## The mean nearest-neighbour distance of AlGa2Sb2As (Imm2) versus the shear strain between [001] and [100], and where it meets the target

Here the goal is a mean nearest-neighbour distance of 2.603 Å for AlGa2Sb2As (Imm2), within 0.001 Å, and the setting to vary is shear strain between [001] and [100]. All runs use optB88-vdW in SIESTA 5.4.2. As for the grid, it covers 0, +1.5, +3 and +4.5 % and nothing in between, since no other settings could be run.

A first run at +4.5 % yields 2.597 Å.

With the first run at the end of the range already too low, the search could only move one way. Running +3 % gave 2.603 Å. That is within tolerance of the target, so the search stops here.